We want to know at which biaxial strain in the (0001) plane the Fermi velocity of PtSe2 (CdI2 type) comes to 4.862 ×10⁵ m/s, give or take 0.020 ×10⁵ m/s. The calculations were done with LDA in FLEUR. The crystal structures were relaxed beforehand with a different method, PBE+D3(BJ). I should say that runs are possible at -3, -2, -1 and 0 % and at nothing in between.

Starting at −1 %, the result was 4.749 ×10⁵ m/s. That is too low, and from one run alone it isn't clear which way to go, so the second run was at 0 %. It gave 4.863 ×10⁵ m/s. This result is close enough to 4.862 ×10⁵ m/s, so no further runs are needed. The search took two runs in total.